**Minimum direct gap of Ca5ZnO6 (P-6m2) against biaxial strain in the (0001) plane, aiming for a target value**

Aim: find the biaxial strain in the (0001) plane at which Ca5ZnO6 (P-6m2) has a minimum direct gap of 2.44 eV, within 0.01 eV. The runs use PBE+D3 in VASP. Before these calculations, all structures were relaxed with r2SCAN. The set-up allows -1.5, 0, +1.5 and +3 % only, so any answer has to come from one of these.

First run at 0 %: 2.55 eV. The value is above the target. With only one point the direction is unknown, so we try −1.5 %, which gives 2.59 eV. On a straight line through the last two results, the target would lie at about +4.1 %. The nearest setting to hand is +3 %. It gives 2.44 eV. This meets the target of 2.44 eV to within the tolerance, and the search ends.